Runs with r2SCAN+D3(BJ) in GPAW are used to find the share of Ga replaced by Ge at which GaP (zinc blende) reaches a maximum gap near the Fermi level of 1.901 eV. A deviation of up to 0.060 eV is accepted. The geometries used here were relaxed with r2SCAN first. Calculations can be done for 0, 6.25, 12.5 and 25 % and for no other setting.

At 25 %, the first run yields 0.771 eV. The first run sat at the edge of the available settings. Its value came out too low. All remaining candidates lie on one side, and 6.25 % is next. It yields 1.487 eV. That step helped, but not enough. We go on to 0 %. There the value is 1.885 eV. This is within the tolerance of the target, 1.901 eV. The search ends here, after three runs.